Which of the crystals of space group C2/m reaches a given band gap

Among 9 crystals of space group C2/m, we look for one with a band gap of 2.003 eV within 0.200 eV, calculating the band gap with GLLB-SC in GPAW 26.7.0 for one candidate at a time. We use crystal structures that were relaxed beforehand with PBE+D3(BJ). Each candidate comes with a known mean atomic mass, collected in the table below.

| candidate | mean atomic mass (u) |
|---|---|
| Mg2ZnCl6 | 36.30 |
| BiSbS3 | 85.38 |
| YCl3 | 48.81 |
| BiSbTe3 | 142.71 |
| CdHgI4 | 136.77 |
| WMoS4 | 68.01 |
| Zr2HfS6 | 61.48 |
| ZrHf3S8 | 73.60 |
| ZrHf2S6 | 71.17 |

Among crystals of space group C2/m, a higher mean atomic mass mostly goes with a smaller band gap, according to earlier results. The search uses this to pick the next candidate.

For the first candidate, Mg2ZnCl6, the calculation yields 7.256 eV. To bring the result down, we take a crystal with a higher mean atomic mass, namely CdHgI4 at 136.77 u. Its result is 1.883 eV. This crystal is the one the search looks for, so it ends here.